One candidate at a time, the formation energy is calculated with PBE in CP2K until one of 12 crystals of four elements gives −0.8244 eV/atom within 0.1000 eV/atom. Known volume per atom per candidate, taken from previous calculations:

| candidate | structure | volume per atom (Å³) |
|---|---|---|
| GaIn5As3P3 | Cm | 27.25 |
| HfTaMoC3 | C2/c | 11.19 |
| CdPbTeSe | R3m | 29.60 |
| Hf5P2CN2 | Cm | 14.34 |
| Mg2SiSnN4 | I-4 | 12.67 |
| ScTaN2O | Cmmm | 16.38 |
| Zn6Te4SeS | P3 | 27.11 |
| KLaHf2O6 | P4/mmm | 13.84 |
| Sc2Ru2SiGe | Pmn2_1 | 16.62 |
| ZrHfRe2Si2 | P-62m | 16.01 |
| Ba2SrTi3O9 | Cmmm | 12.90 |
| YRu2ReSi2 | Cmmm | 16.40 |

Guide for the search: in crystals of four elements, earlier results pair a larger volume per atom mostly with a higher formation energy. Starting with YRu2ReSi2, the formation energy comes out as −0.4688 eV/atom. A smaller volume per atom should lower the result. Candidate Hf5P2CN2 (14.34 Å³) gives −1.2958 eV/atom. Straight-line estimate: volume per atom 15.51 Å³. Next: ZrHfRe2Si2, at 16.01 Å³. Result −0.7697 eV/atom. This crystal meets the target within tolerance, found after three runs. End of search.